The pressure is varied for SiO2 (rutile). The aim is a lattice parameter a of 4.115 Å, with a tolerance of 0.004 Å. VASP 6.6.1 computes each run with PBEsol. The search is limited to the settings 0, 4, 8 and 16 GPa.

We start at 0 GPa. The result is 4.194 Å. The value so far is too high. We know that pressure usually shortens the lattice parameters. The next setting is therefore 8 GPa. It gives 4.151 Å. From the last two runs, a straight line gives about 14.7 GPa. We take 16 GPa, the nearest setting. It returns 4.114 Å. This is within the tolerance. The search ends.